Screening lead-doped crystals for a target substitution energy

Which of 12 lead-doped crystals has a substitution energy of 5.430 eV, within 0.200 eV? The substitution energy is calculated with PBE in VASP 6.6.1, one candidate at a time.

The candidates and their distances to the site's neighbours, as obtained in earlier calculations:

```
candidate  crystal structure                      defect  mean distance to neighbours (Å)
ZrNbC2                P4/mmm  Pb-doped, cell of 32 atoms                             2.37
Ga6AsN5                 P31m  Pb-doped, cell of 36 atoms                             2.34
InAuTeSe                 R3m  Pb-doped, cell of 28 atoms                             3.07
Ti2SnC              P6_3/mmc  Pb-doped, cell of 32 atoms                             3.09
GaAl3As4                P2/m  Pb-doped, cell of 32 atoms                             2.88
Ta2Al5Ag              P4/mmm  Pb-doped, cell of 32 atoms                             2.92
GaInAs2                  R3m  Pb-doped, cell of 28 atoms                             2.83
Sc2InN3                P-3m1  Pb-doped, cell of 36 atoms                             2.42
AlInCu2O4               C2/m  Pb-doped, cell of 32 atoms                             2.44
TiAl2               I4_1/amd  Pb-doped, cell of 24 atoms                             2.93
ZnAl                    R-3m  Pb-doped, cell of 32 atoms                             3.04
AlGa                    Aem2  Pb-doped, cell of 32 atoms                             3.23
```

Earlier results for lead-doped crystals show that those with a larger distance to the site's neighbours mostly have a lower substitution energy. This guides the choice of candidates. The calculation for Pb-doped Ti2SnC, the first candidate, yields 0.669 eV. The result is below the target. We move to a smaller distance to the site's neighbours and take Pb-doped AlInCu2O4 (2.44 Å), which gives 5.351 eV. That is the crystal sought. Search complete after two runs.